# Selection by band gap on the k-point mesh among crystals that contain manganese

Among 8 crystals that contain manganese, the one with a band gap on the k-point mesh of 0.50 eV, within 0.10 eV, is sought. Candidates are calculated one after another with PBE+U, using VASP. A gap below 0.1 eV counts as zero. For each candidate, the formation energy has been determined in earlier calculations:

| candidate | formation energy (eV/atom) |
|---|---|
| Ca2LaMn3O7 (Pmmm) | -2.59 |
| Mn3TlF7 (Imma) | -2.75 |
| NaMnBe3F9 (P-6c2) | -3.37 |
| GdMnGe2O7 (Cmme) | -2.53 |
| Sr4Mn2Fe7O17 (P1) | -2.12 |
| Mn2Pb4O7 (Cmce) | -1.61 |
| Cs3Mn2NiO6 (P1) | -1.68 |
| LaMn2O4 (C2/c) | -2.64 |

Earlier results for crystals that contain manganese show that a higher formation energy mostly goes with a smaller band gap on the k-point mesh. This tendency guided the choice of candidates.

Mn3TlF7 is calculated first and gives 2.86 eV. To lower the result, a candidate with a higher formation energy is selected: Cs3Mn2NiO6 (-1.68 eV/atom), giving 1.12 eV. The value exceeds the target. The next candidate therefore has a higher formation energy: Mn2Pb4O7, at -1.61 eV/atom, which gives 0.52 eV. Its value lies within the tolerance, and it is thus the crystal sought.